## Finding the biaxial strain in the (10-10) plane that gives InGaZnO4 (R3m) a chosen band gap

At what biaxial strain in the (10-10) plane does the band gap of InGaZnO4 (R3m) reach 1.673 eV, to within 0.006 eV? We answer this with calculations using r2SCAN in VASP. Only the settings 0, +0.5, +1 and +1.5 % are open to calculation, and no values in between can be tried.

We begin at 0 % and obtain 1.720 eV. Starting at an end of the range gave a value that was too high. That leaves a single direction to search in, and the next choice is +1 %. It yields 1.634 eV. Drawing a straight line through the last two results, we expect the target at roughly +0.55 %. We run at +0.5 %, the closest available setting, and obtain 1.677 eV. This result lies within the tolerance, which completes the search.